## Tuning the in-plane stress of CeH3C3O6 (R3m) by biaxial strain in the (0001) plane

This study addressed the biaxial strain in the (0001) plane required for an in-plane stress of 1.08 GPa in CeH3C3O6 (R3m), within 0.30 GPa. The in-plane stress was calculated with MACE-MPA-0 using MACE 0.3.16. Only the settings -2, -1, +1 and +2 % were available for the calculations.

At -2 %, the initial run resulted in -2.90 GPa. The result was too low, so the next setting was taken on the side indicated by the relation that more stretching needs more tensile stress. -1 % was then calculated, giving -1.38 GPa.

A linear estimate based on the last two runs gave about +0.6 %, and the next calculation was made at the nearest setting, +1 %. It gave 1.22 GPa. The result was accordingly accepted as matching the target of 1.08 GPa, and the search was stopped.

The runs described above were made in the order shown below.

| strain (%) | in-plane stress (GPa) |
|---|---|
| -2 | -2.90 |
| -1 | -1.38 |
| 1 | 1.22 |